The goal: among 13 crystals that contain lutetium, find a density of 6.2 g/cm³. Within 0.1 g/cm³ is fine. The density comes from r2SCAN, run in the unnamed plane-wave code, candidate by candidate. For each candidate we already know the mean atomic mass. Here it is:

| candidate | structure | mean atomic mass (u) |
|---|---|---|
| LuScO3 | I4/mcm | 54 |
| Lu2Ge2O5 | P-3m1 | 64 |
| Lu3Sc5Te | P-62m | 97 |
| LuYAl6O12 | P1 | 31 |
| LuZr2AlO7 | Imma | 45 |
| LuAuSn | half-Heusler | 164 |
| LuGe2 | Cmmm | 107 |
| Lu2BiAs | P4/nmm | 158 |
| LuAlO3 | cubic perovskite | 50 |
| SmLuIn2 | Heusler | 139 |
| LuAlO3 | R-3c | 50 |
| LuAsO4 | I4_1/amd | 52 |
| LuGaO3 | R3 | 59 |

We look at earlier results for crystals that contain lutetium. Those with a higher mean atomic mass mostly show a higher density. So we choose with that in mind.

Start with LuGaO3. It comes out at 8.2 g/cm³. That's above the target. We go for a lower mean atomic mass: LuYAl6O12, with 31 u. Result: 4.7 g/cm³. Draw a straight line through the last two results. Target at a mean atomic mass of about 43 u. So we take LuZr2AlO7, whose mean atomic mass is 45 u. That gives 6.2 g/cm³. This crystal fits. The search ends here.